This record asks which of 13 films that contain oxygen has an electron affinity of 4.545 eV, to within 0.100 eV. The electron affinity is calculated for one candidate at a time with PBE+D4 in VASP 6.6.1. The crystal structures had been relaxed beforehand with PBE, not with the method used for these calculations.

Values of band gap from earlier calculations are listed for every candidate below.

```
candidate,crystal structure,film,band gap (eV)
Ga2O3(100),C2/m,12.1 Å,1.98
Al2O3(100),C2/m,11.6 Å,4.34
Ag2O3(010),Fdd2,12.9 Å,0.21
BaSrO2(110),P4/mmm,10.9 Å,1.92
LaBO3(010),P2_1/m,5.1 Å,3.59
MgSiO3(100),C2/m,12.6 Å,4.45
Al2CuAgO4(11-20),P-6m2,4.4 Å,0.96
Si5Se2O8(001),–,"9 Å, Se at the surface",2.39
ZnO(10-10),wurtzite,5.7 Å,1.30
InHO2(100),Pmn2_1,10.0 Å,1.51
La2O3(0001),P-3m1,12.4 Å,4.04
Mg2ZnO3(010),Immm,8.6 Å,2.38
CsClO4(001),F-43m,16.2 Å,5.20
```

Among films that contain oxygen, a larger band gap has mostly gone with a smaller electron affinity in earlier results. The search used this as a guide.

1. The first candidate is Mg2ZnO3(010), with an electron affinity of 2.651 eV.
2. To bring the value up, a candidate with a smaller band gap is needed. Ag2O3(010), whose band gap is 0.21 eV, gives 6.425 eV.
3. Draw a straight line through the last two results. It reaches the target near a band gap of 1.29 eV. The closest remaining candidate is ZnO(10-10) (1.30 eV), and it gives 4.534 eV.

The result lies within the tolerance, which makes this the crystal being looked for.